## Searching among films that contain gallium for a chosen ionisation energy

This study searches among 13 films that contain gallium for one with an ionisation energy of 4.61 eV, to within 0.07 eV, calculating candidates one by one with PBE in SIESTA. Before these calculations, all structures were relaxed with PBEsol. For each candidate, the band gap has been computed before. The following table lists these values.

```
candidate            crystal structure                     film  band gap (eV)
Al2GaAsP2(11-20)                  P3m1                    5.9 Å            0.4
AlGa2N3(110)                         –  10 Å, Al at the surface            1.9
GaAs(10-10)                   wurtzite                    6.9 Å            1.2
GaSb(11-20)                   wurtzite                    8.6 Å            1.0
AlGa2Sb2P(11-20)                  P3m1                    4.2 Å            1.5
GaInSbP(11-20)                    P3m1                    8.4 Å            1.0
GaInS3(11-20)                      R3c                    9.5 Å            1.1
LiGaSeS(100)                    Pmn2_1                    3.9 Å            2.5
GaInSbAs(11-20)                   P3m1                    6.5 Å            0.7
GaInAs2(010)                        Cm                    8.3 Å            1.1
GaPO4(100)                         I-4                    7.4 Å            3.2
Al2Ga4BiSbP4(11-20)                  –   8 Å, Bi at the surface            0.9
Ga2SbP(11-20)                     P3m1                    8.1 Å            1.1
```

Earlier results for films that contain gallium show that those with a larger band gap mostly have a higher ionisation energy. This trend guides the choice of the next candidate.

We begin with GaInSbP(11-20), for which the calculation gives 4.71 eV. To bring the value down toward the target, we move to a smaller band gap with Al2Ga4BiSbP4(11-20), whose band gap is 0.9 eV. Its result is 4.63 eV. This is the crystal the search was looking for, so no further candidates need to be checked.